Calculations with HSE06 in VASP are used to find the strain along [100] under uniaxial stress that brings the band gap of ScNbO4 (Cmmm) to 3.602 eV, within 0.008 eV. The structures entering these calculations are those obtained earlier by relaxation with PBEsol. Calculations can be done at -1.6, -0.8, 0, +0.8 and +1.6 % and at no other setting.

A first calculation at -0.8 % yields 3.690 eV. This is too high, and one run does not show which way to go, so a second run is made at +0.8 %. It gives 3.606 eV. This is within the tolerance, and the search ends.